A crystal with a mean nearest-neighbour distance of 1.8857 Å within 0.0100 Å is sought among 13 crystals of space group Pm that contain oxygen. The calculations, performed one candidate at a time, employ r2SCAN in VASP.

For every candidate, the mean atomic mass is available beforehand and is summarized in the table.

<table>
<tr><th>candidate</th><th>mean atomic mass (u)</th></tr>
<tr><td>TaNbW2O8</td><td>64.1</td></tr>
<tr><td>TiSi2GeO8</td><td>25.4</td></tr>
<tr><td>ZrHfSnPb3O9</td><td>76.9</td></tr>
<tr><td>Sc3InO6</td><td>34.6</td></tr>
<tr><td>ZrSi4Sn3S2O14</td><td>35.3</td></tr>
<tr><td>TiV2WO8</td><td>38.5</td></tr>
<tr><td>HfSiGe2O8</td><td>40.0</td></tr>
<tr><td>ZrSi2GeO8</td><td>29.0</td></tr>
<tr><td>Zr2TiPb3O9</td><td>66.4</td></tr>
<tr><td>La3YO6</td><td>60.2</td></tr>
<tr><td>Ti3SiO8</td><td>25.0</td></tr>
<tr><td>HfW2SnO10</td><td>58.9</td></tr>
<tr><td>HfSi2GeO8</td><td>36.3</td></tr>
</table>

Earlier results for crystals of space group Pm that contain oxygen show that those with a higher mean atomic mass mostly also have a larger mean nearest-neighbour distance. This tendency guides the choice of candidates. We begin with TaNbW2O8, for which the mean nearest-neighbour distance comes out as 1.9840 Å. The value lies above the target. The next candidate, HfW2SnO10, has a lower mean atomic mass of 58.9 u and gives 1.8921 Å. Accordingly, this is the crystal in question, and the search ends here.